Calculations with PBE, performed in the unnamed plane-wave code, are used to locate the pressure at which Ta5W2C7 (R-3m) has a volume per atom of 10.956 Å³, within 0.020 Å³. Calculations are available only at the following settings: 0, 2.5, 5 and 10 GPa.

A first calculation at 0 GPa yields 11.001 Å³.

It is well established that pressure lowers the volume per atom. As the current result was too high, the setting 2.5 GPa was the sensible next choice, and it returned 10.921 Å³. The search ended without a match. The target of 10.956 Å³ falls between the results for the adjacent settings 0 GPa and 2.5 GPa, but both miss it by more than the tolerance allows. The nearest result came from 2.5 GPa, with 10.921 Å³. Interpolating linearly between the two suggests the target would be reached at about 1.4 GPa.